Memo: biaxial strain in the (001) plane needed to reach a target density for Ti2NbVN4 (Pmmm)

Target: a density of 6.60 g/cm³ for Ti2NbVN4 (Pmmm), within 0.01 g/cm³. The setting varied is biaxial strain in the (001) plane, and the density is calculated with PET-OMAD-S using UPET 0.3.1. Runs are available only at -3, -2, -1 and 0 %.

A first calculation at 0 % returns 6.52 g/cm³. At this stage the value is too low. Given that stretching a crystal usually lowers its density, -2 % is the setting to try. It returns 6.67 g/cm³. On a linear estimate the target lies at about -1.1 %. Running at the nearest available setting, -1 %, yields 6.60 g/cm³. This lies within tolerance of the target of 6.60 g/cm³, and the search ends after three runs.